Among 10 crystals that contain mercury, we look for one with a formation energy of −0.88 eV/atom within 0.03 eV/atom, calculating candidates one at a time with PBEsol in Quantum ESPRESSO 7.5.

The mean nearest-neighbour distance of each candidate, known from earlier calculations, is listed below.

```
candidate    structure  mean nearest-neighbour distance (Å)
Cd3HgTe2Se2         Pm                               2.6883
ZnHg4Te5           R3m                               2.7668
ZnCd2HgSe4       P-4m2                               2.5715
LiHg5O3F5          R3m                               2.1614
MgHgO2           P-4m2                               2.0500
Zn2CdHgS4         P3m1                               2.3916
Cd4HgO5           I4/m                               2.3271
ZnCd2HgTe4       P-4m2                               2.7525
MgHg5S6           P3m1                               2.5226
MgHgTe2            R3m                               2.7986
```

Earlier results for crystals that contain mercury show that those with a larger mean nearest-neighbour distance mostly have a higher formation energy, which guides the choice. The first candidate, ZnHg4Te5, gives −0.16 eV/atom. This is too high, so a crystal with a smaller mean nearest-neighbour distance follows: Cd4HgO5 (2.3271 Å), which gives −0.89 eV/atom. The search therefore ends here, with this crystal as the one sought.